Which of 9 crystals that contain boron has a formation energy of 0.199 eV/atom, within 0.030 eV/atom? The formation energy is calculated for one candidate at a time with PET-OMat-S in UPET. The mean nearest-neighbour distance of each candidate is known from earlier calculations. The table lists it.

| candidate | mean nearest-neighbour distance (Å) |
|---|---|
| CoW2B2 (Immm) | 2.1126 |
| Hf2Nb4B5 (C2) | 2.2799 |
| AlB3AsN3 (Cm) | 1.5915 |
| VCrB2 (C2/m) | 1.9778 |
| B2AsN (R3m) | 1.7284 |
| Al2B3N5 (C2) | 1.6485 |
| NbMnB2 (Amm2) | 2.0427 |
| GaIn2BSb4 (R3m) | 2.5966 |
| LaMgBN (P4/nmm) | 1.9632 |

The candidates are crystals that contain boron. In earlier results for such crystals, a larger mean nearest-neighbour distance mostly went with a higher formation energy. This rule guides the search.

First comes Hf2Nb4B5, with a formation energy of -0.521 eV/atom. The value is too low. So the next pick is GaIn2BSb4, whose mean nearest-neighbour distance is larger, at 2.5966 Å. It gives 0.194 eV/atom. This crystal matches the target. The search ends after two runs.